### Search for a specified longitudinal speed of sound in crystals that contain sulfur

The aim is to find, among 9 crystals that contain sulfur, one whose longitudinal speed of sound equals 5.518 km/s within 0.050 km/s. Candidates are calculated one at a time with r2SCAN, using the unnamed code.

The mean atomic mass, known beforehand for all candidates, is given in the table below.

```
candidate          mean atomic mass (u)
MgZn5Te5S (P3m1)                   85.1
Ba2AlOsS6 (Fm-3m)                  68.4
MgCd5SeS5 (P31m)                   68.8
Cd5PbS6 (C2/m)                     80.1
ZnS (P6_3mc)                       48.7
CdHg4S5 (I-4m2)                   107.5
Sr4Te3S (Pm-3m)                    95.7
ZnGa2CdCu2S6 (P1)                  53.1
Ga4Cu2P2Se3S (C2)                  61.4
```

The choice of candidates follows a trend from earlier results for crystals that contain sulfur: a higher mean atomic mass mostly comes with a lower longitudinal speed of sound.

The first candidate is ZnGa2CdCu2S6, with a calculated longitudinal speed of sound of 5.200 km/s.

Since the result falls short of the target, the next candidate has a lower mean atomic mass. This is ZnS (48.7 u), which gives 5.521 km/s.

This matches the target of 5.518 km/s, so the search ends with this crystal.